Calculations with VASP at the HSEsol level were carried out candidate by candidate to find which of 15 films that contain copper has an electron affinity of 4.46 eV within 0.10 eV. Structural relaxation preceded these calculations and was done with PBEsol. Earlier calculations provide the band gap for every candidate, as summarized below.

| candidate | crystal structure | film | band gap (eV) |
|---|---|---|---|
| CuAgO(100) | P4_322 | 13.2 Å | 0.769 |
| ScInCu2O4(010) | C2/m | 6.5 Å | 2.092 |
| CrCuS2(11-20) | R3m | 6.9 Å | 0.752 |
| CuScO2(11-20) | – | 10 Å, Sc at the surface | 3.567 |
| GaCuSe2(110) | I-42d | 4.0 Å | 2.810 |
| LuCuS2(11-20) | P3m1 | 7.6 Å | 2.741 |
| LiCuS2(100) | Pnnm | 11.7 Å | 1.113 |
| AlGaCu2O4(001) | Pnnm | 5.8 Å | 2.573 |
| GaCuO2(11-20) | P6_3/mmc | 7.4 Å | 2.124 |
| LiCuBr2(100) | Pmn2_1 | 4.0 Å | 4.134 |
| YCuSO(11-20) | R3m | 11.4 Å | 2.586 |
| ScCuS2(11-20) | P3m1 | 9.3 Å | 2.050 |
| InCuSe2(110) | I-42d | 6.1 Å | 1.418 |
| TlCuSe2(110) | I-42d | 4.1 Å | 0.903 |
| Cu2O(111) | Pn-3m | 12.2 Å | 1.846 |

For films that contain copper, earlier results indicate that the electron affinity is mostly smaller where the band gap is larger. We use this to guide the choice.

We began with ScInCu2O4(010), whose electron affinity comes out as 3.32 eV. Since the result falls short of the target, we moved to a smaller band gap and calculated LiCuS2(100) (1.113 eV), obtaining 5.26 eV. On a linear estimate from the two most recent results, the target corresponds to a band gap near 1.517 eV. The closest remaining candidate is InCuSe2(110), at 1.418 eV. Its result is 4.45 eV. This crystal is therefore the one that was looked for, and the search ends after three runs.